A crystal with a given Debye temperature among crystals of three elements

Among 11 crystals of three elements, one with a Debye temperature of 648.3 K (tolerance 20.0 K) is sought. Each candidate is calculated in turn with rigid-ion Morse in LAMMPS 22 Jul 2025.

Already available for all candidates is the mean atomic mass:

| candidate | mean atomic mass (u) |
|---|---|
| Ca3MgO4 (P4/mmm) | 26 |
| SrZrO3 (Pnma) | 45 |
| MgZnO2 (P-4m2) | 30 |
| SrCaO2 (R-3m) | 40 |
| MgZnO2 (Cm) | 30 |
| ScAlO3 (Imma) | 24 |
| SnSiO4 (C2) | 35 |
| ZrAl2O5 (Cmcm) | 28 |
| Mg2Ge3O8 (P6_3mc) | 30 |
| Mg5Zn2O7 (R-3m) | 26 |
| Ba3MgO4 (Pm-3m) | 63 |

Earlier results for crystals of three elements show that those with a higher mean atomic mass mostly have a lower Debye temperature. This guides the choice. Start with Mg2Ge3O8: 570.5 K. The result is too low. ScAlO3, with the lower mean atomic mass of 24 u, follows and gives 747.8 K. Too high, hence ZrAl2O5, with mean atomic mass 28 u, which is higher. It gives 637.5 K. This crystal is therefore the answer, found after three runs.